# Finding the right strain along [001] under uniaxial stress for the transverse strain of Sc2TeO2 (I4/mmm)

The question was at which strain along [001] under uniaxial stress the transverse strain of Sc2TeO2 (I4/mmm) reaches 0.14 %, to within 0.03 %. I've tried to answer it with PBE calculations in Quantum ESPRESSO. Bear in mind that the only settings available for runs are -2, -1, +1 and +2 %.

The first run, at +1 %, gave −0.14 %.

Because a crystal that is stretched in one direction usually shrinks across it, a value that is too low tells you which side of the range to search. I therefore went to −1 % and got 0.15 %.

That falls within the tolerance, so no further runs were needed.

Interpolating between the runs, exactly 0.14 % would be reached at about −0.93 %.